For ScTaPb2O6 (Pmm2), we look for the strain along [001] under uniaxial stress that gives a transverse strain of −0.5 % within 0.1 %. Each run is a calculation with PBE in VASP. Each run must use one of the following settings: -2, -1, +1 and +2 %.

Starting at −2 %, the value comes out as 0.5 %. It is known that a crystal that is stretched in one direction usually shrinks across it. With the present value too high, the search therefore continues with +1 %, and the result is −0.2 %. From the last two runs, a linear estimate gives about +2.3 %. The next run is made at +2 %, the setting closest to it, with the result −0.5 %. This result lies within the tolerance of the target, and the search ends here.

The following table records each of the preceding runs, arranged in the order in which they were made.

```
strain (%)  transverse strain (%)
−2                            0.5
1                            −0.2
2                            −0.5
```